### Determination of the strain along [1-100] under uniaxial stress at which La2O3 (P-3m1) attains a target transverse strain

For La2O3 (P-3m1), the strain along [1-100] under uniaxial stress giving a transverse strain of 0.7 %, with a tolerance of 0.1 %, was searched for. The calculations were carried out at the PBEsol level using VASP. No runs can be carried out except at -1.5, -0.75, +0.75 and +1.5 %.

At +0.75 %, a value of -0.3 % was obtained in the first run. So far the result is too low. It is known that a crystal that is stretched in one direction usually shrinks across it. Accordingly, -0.75 % is chosen as the next setting, and 0.3 % is obtained. According to a straight line through the last two runs, the target lies at about -1.75 %. The closest setting available, -1.5 %, gave 0.7 %. This lies within the tolerance, and the search is ended.